At what biaxial strain in the (001) plane does the minimum direct gap of CsCdCl3 (cubic perovskite) come to 3.345 eV within 0.010 eV? I determined this with HSE06@PBE calculations in GPAW. I used structures relaxed with r2SCAN as input for these calculations. The available runs cover 0, +1.5, +3 and +4.5 % and nothing in between.

My first calculation is at 0 %. It gives 3.611 eV.

My first run used a setting at one end of the available range, and the value came out too high. That left only the settings on one side. I ran +1.5 % next, and it gave 3.519 eV.

A straight line through the last two runs reaches the target at about +4.3 %. The nearest setting available is +4.5 %, which gives 3.342 eV.

This lies close enough to the target of 3.345 eV, and I stopped after three runs.

For reference, here are all the runs from this entry, in the order they were made.

```
strain (%)  minimum direct gap (eV)
0                             3.611
1.5                           3.519
4.5                           3.342
```